Using UPET 0.3.1 with PET-OMat-S, we search for the share of As replaced by P at which BeGeAs2 (R3m) reaches a lattice parameter b of 3.87 Å, within 0.01 Å. Calculations are available only at the following settings: 0, 25, 50, 75 and 100 %.

The first run, at 100 %, gives 3.70 Å.
Since the first run already sat at one end of the range of settings and its value was too low, the remaining candidates all lie on one side of it. Of these, 75 % comes next, and it gives 3.74 Å.
The direction was right, but the step was too small. A run further on, at 50 %, gives 3.78 Å.
The last step went the right way but not far enough, so the next run is at 0 %, further on. It gives 3.87 Å.
This is within the tolerance of the target, so the search ends here.